Which of 8 crystals of space group Fd-3m has a maximum zone-centre phonon frequency without LO shift of 376.7 cm⁻¹, within 30.0 cm⁻¹? To find out, the maximum zone-centre phonon frequency without LO shift is calculated with PBE in VASP, one candidate at a time.

What earlier calculations tell us about the mean nearest-neighbour distance of the candidates is summarised in this table.

```
candidate  mean nearest-neighbour distance (Å)
Hf3N4                                     2.12
Ge3N4                                     1.94
NaSb                                      3.32
Si3N4                                     1.82
NaAu                                      2.99
LiCd                                      2.92
PtS2                                      2.40
Ca2Ta2O7                                  2.07
```

For crystals of space group Fd-3m, previous calculations show that those with a larger mean nearest-neighbour distance usually have a lower maximum zone-centre phonon frequency without LO shift, and the search makes use of this trend.

The first candidate is NaSb, and its maximum zone-centre phonon frequency without LO shift comes out at 141.2 cm⁻¹.

Being too low, the result points towards a smaller mean nearest-neighbour distance, so LiCd is tried next. Its mean nearest-neighbour distance is 2.92 Å, and it yields 312.9 cm⁻¹.

Since the value is below the target, the search moves to a crystal with a smaller mean nearest-neighbour distance, namely PtS2 (2.40 Å), which gives 339.8 cm⁻¹.

The value lies below the target. A smaller mean nearest-neighbour distance is needed, and Hf3N4, with 2.12 Å, gives 796.9 cm⁻¹.

The search closes here with nothing found. The results so far, read together with the rule that guided each choice, place the wanted mean nearest-neighbour distance between 2.12 Å and 2.40 Å. No candidate left to try lies in that range, and the closest any result came was PtS2's 339.8 cm⁻¹.